## Finding a target maximum atomic spin moment for Al5Co2NiCu2 (P4mm) by varying the biaxial strain in the (001) plane

We want to find the biaxial strain in the (001) plane at which Al5Co2NiCu2 (P4mm) has a maximum atomic spin moment of 0.374 μB, allowing 0.003 μB either way. Each run is a calculation with PBEsol in VASP 6.6.1. Runs are available at -1.5, -0.75, 0, +0.75 and +1.5 % and at no other settings.

We start at 0 % and get 0.416 μB. That is too high. With one run we cannot yet tell which way to go, so we try +1.5 % next and get 0.466 μB.

A straight line through the last two runs reaches the target at about -1.26 %. The nearest available setting is -1.5 %, which gives 0.375 μB. This result is close enough to the target, so the search stops after three runs.